This entry records a search for the strain along [0001] under uniaxial stress that brings the minimum optical phonon frequency of Zn2TeS (R3m) to 43.81 cm⁻¹, with a tolerance of 0.20 cm⁻¹. Each run uses PBEsol in SIESTA 5.4.2. Results can only be obtained for 0, +0.75, +1.5 and +2.25 %.

The first run, at 0 %, gives 54.81 cm⁻¹. With the first result too high at an end of the range, only one side of the settings was left to try. Setting +0.75 % came next and yielded 54.26 cm⁻¹.

Still short of the target, though in the right direction. Going further, to +1.5 %, gives 44.10 cm⁻¹. Continuing in the same direction, the next run at +2.25 % gives 43.27 cm⁻¹. No available setting reaches 43.81 cm⁻¹ within the tolerance. The adjacent settings +1.5 % and +2.25 % give results on either side of it. Setting +1.5 % is the closer, with 44.10 cm⁻¹, and a linear estimate between the two gives about +1.76 %.